The target is a band gap of 1.153 eV for TiSiC2 (Cm), with a tolerance of 0.006 eV, and the setting to be varied is the biaxial strain in the (001) plane. The calculations are done with r2SCAN in the unnamed code. The crystal structures used here had been relaxed beforehand with PBE. Only the settings -2.4, -1.2, 0, +1.2 and +2.4 % are available for the runs.

As a starting point, a run at 0 % yields 1.210 eV. Because the result is too high and a single run cannot reveal the direction to take, a further calculation follows at -1.2 %. It gives 1.240 eV. A straight line through the last two results reaches the target at about +2.3 %. The nearest available setting is +2.4 %, which gives 1.156 eV. With this result the target of 1.153 eV is met within the tolerance, and the search ends.

The runs discussed so far are summarised in the table below, which keeps the order in which they were performed.

| strain (%) | band gap (eV) |
|---|---|
| 0 | 1.210 |
| -1.2 | 1.240 |
| 2.4 | 1.156 |